The question addressed was which of 12 crystals that contain nitrogen would have a Young's modulus of 160.9 GPa with a tolerance of 10.0 GPa. Calculations with MACE-MPA-0 in MACE 0.3.16 were performed on one candidate at a time.

For each candidate, the mean nearest-neighbour distance obtained in earlier calculations is listed in the table that follows.

| candidate | mean nearest-neighbour distance (Å) |
|---|---|
| ZrTaNb4N6 (P3m1) | 2.2346 |
| Ca3GaN3 (P4/mmm) | 2.1097 |
| Zr3Sn3N8 (R3) | 2.0831 |
| Zr5SnN8 (R-3m) | 2.1392 |
| MgGeN2 (R3m) | 1.8984 |
| TiSiN2O (Cc) | 1.7193 |
| Hf4TaNb2VN8 (Fmm2) | 2.2105 |
| Hf2InN (P6_3/mmc) | 2.4534 |
| Si3N4 (P6_3/m) | 1.7422 |
| Zr4HfN5 (C2/m) | 2.2663 |
| Sc4Al3N7 (R3m) | 2.1526 |
| HfTaNb5N7 (Cm) | 2.1767 |

In earlier results for crystals that contain nitrogen, crystals whose mean nearest-neighbour distance was larger mostly also had a higher Young's modulus. Candidates were chosen with this in mind. The first candidate was TiSiN2O, whose Young's modulus came out as 85.3 GPa. The value lay below the target, so the search moved to a larger mean nearest-neighbour distance. For MgGeN2, with 1.8984 Å, the calculation gave 163.9 GPa. This result identified the crystal that had been sought, after two runs.